Search over strain along [001] under uniaxial stress for a target transverse strain in TaNbO5 (Pm)

The question here is at which strain along [001] under uniaxial stress the transverse strain of TaNbO5 (Pm) reaches 0.6 %, within 0.1 %. We answer it with calculations using LDA in GPAW. Results can be looked up for the settings -2, -1, +1 and +2 %, but not for any intermediate setting.

The search begins with a run at +2 %. The result is -0.9 %.

At this point the result is too low. It is known that a crystal that is stretched in one direction usually shrinks across it. The search therefore continues with -1 %, and the value becomes 0.5 %. With this result the target of 0.6 % is met, and the search ends.